Among 8 crystals of space group I4_1md that contain oxygen, one with an effective hole mass of 1.667 mₑ is sought. The tolerance is 0.020 mₑ. Candidates are calculated one after the other with PBE in GPAW 26.7.0.

Earlier calculations supply the band gap. The table gives it for every candidate.

```
candidate  band gap (eV)
SnSiO4              2.19
HfSiO4              3.17
ScTaO4              3.18
TiSiO4              1.61
HfSnO4              2.12
HfGeO4              1.76
YNbO4               2.80
YTaO4               3.33
```

Earlier results cover crystals of space group I4_1md that contain oxygen. In them, a larger effective hole mass usually accompanies a larger band gap. That trend guides which candidate comes next.

1. A first calculation for HfSiO4 gives 1.835 mₑ.
2. That is too high. The next candidate has a smaller band gap. It is YNbO4, with a band gap of 2.80 eV. It gives 2.071 mₑ.
3. The value for YNbO4 lies further off than before. Other things besides the band gap matter. The search proceeds. Since the value is too high, a smaller band gap is looked for. HfGeO4 (1.76 eV) is chosen and gives 1.807 mₑ.
4. This lies above the target. The search moves to a smaller band gap. The candidate is TiSiO4 (1.61 eV), and it gives 1.665 mₑ.

This is the crystal sought. The search is complete.